Calculations with PET-OMat-S in UPET search 8 crystals of space group I4/mcm for a minimum optical phonon frequency of 48.49 cm⁻¹, within 2.00 cm⁻¹, one candidate at a time.

Earlier calculations give the bulk modulus of each candidate, as the table below lists.

```
candidate  bulk modulus (GPa)
Fe5SnB2                 151.3
Th2Cu                    65.3
Mn2P                    123.8
Mg2Ni                    60.8
CuIr2                   243.4
Al3Mo5                  185.1
Th2Ag                    70.8
Th2Zn                    67.2
```

The search draws on a trend among crystals of space group I4/mcm: in earlier results, those with a higher bulk modulus mostly show a higher minimum optical phonon frequency.

1. A calculation for Al3Mo5, the first candidate, yields 69.25 cm⁻¹.
2. That is too high, so the next candidate has a lower bulk modulus: Fe5SnB2, at 151.3 GPa. It gives 88.74 cm⁻¹.
3. The result for Fe5SnB2 runs against the rule of thumb and moves away from the target. Since the bulk modulus is not the whole story, the search carries on. To bring the result down, the next candidate is Th2Ag, whose bulk modulus of 70.8 GPa is lower. It gives 47.94 cm⁻¹.

This crystal is the one the search looks for, so the search ends.